At what pressure does the width of the top valence band of PbS (rock salt) come to 3.3 eV, within 0.1 eV? This is settled by calculations with PBEsol in the unnamed plane-wave code. Runs could be performed at -2, -1, 0, 0.9 and 2.1 GPa and at no other settings.

The search starts at 0 GPa, which gives 3.6 eV. Since the value is too high and one run leaves the direction open, the next run is at -2 GPa, giving 3.3 eV. The result meets the target of 3.3 eV within the tolerance, so the search stops here.